## A search for change in volume per atom among bismuth-doped crystals

The aim is to find, among 16 bismuth-doped crystals, one with a change in volume per atom of 3.15 %, give or take 0.20 %. Candidates are calculated one by one with MACE-MPA-0 in MACE 0.3.16.

The table below shows each candidate's distance to the site's neighbours, as found in earlier calculations.

```
candidate,crystal structure,defect,mean distance to neighbours (Å)
CdAs2,I4_122,"Bi-doped, cell of 24 atoms",2.89
Mg2GeSnO6,R3,"Bi-doped, cell of 40 atoms",2.17
CoNi3Si8,Pm-3m,"Bi-doped, cell of 24 atoms",2.51
AuPdSn8,C222,"Bi-doped, cell of 30 atoms",3.08
Ga4SnSb2Te,I-42m,"Bi-doped, cell of 32 atoms",2.77
BaCaSb4,Pm,"Bi-doped, cell of 24 atoms",3.04
Ge7Sn,P3m1,"Bi-doped, cell of 32 atoms",2.71
Cu2HgSnTe4,I-42m,"Bi-doped, cell of 32 atoms",3.02
VCo2Sn,Heusler,"Bi-doped, cell of 32 atoms",2.65
ZrHf2CN2,P3m1,"Bi-doped, cell of 24 atoms",2.48
SiGe2SnO8,Cmm2,"Bi-doped, cell of 24 atoms",2.17
Sr2RuO4,I4/mmm,"Bi-doped, cell of 35 atoms",2.25
Mg2Zr3O8,P6_3mc,"Bi-doped, cell of 26 atoms",2.29
TiWN2,P-6m2,"Bi-doped, cell of 36 atoms",2.36
GaN,zinc blende,"Bi-doped, cell of 54 atoms",2.22
SiGe3C4,P-43m,"Bi-doped, cell of 32 atoms",2.25
```

Among bismuth-doped crystals, a larger distance to the site's neighbours has mostly gone with a smaller change in volume per atom in earlier results. That is used here to pick candidates. Candidate one is Bi-doped Ga4SnSb2Te, and it gives 0.38 %. The result is below the target. Moving to a smaller distance to the site's neighbours, we try Bi-doped TiWN2 (2.36 Å), which gives 3.05 %. This is the crystal we were looking for, found after two runs.